This search looked for the pressure at which BaMg2Sb2 (P-3m1) had an isotopically pure lattice thermal conductivity at 300 K of 8.9 W/(m K), within 0.2 W/(m K). All runs used PBEsol in VASP. Runs were limited to 0, 1.5, 3 and 4.5 GPa, and the answer was sought among these settings only.

The first run, at 0 GPa, gave 6.4 W/(m K). The first result, obtained at the end of the available range, was too low. Only one direction was left to search, and 3 GPa was tried next. It gave 8.8 W/(m K). This met the requirement, and no further runs were made.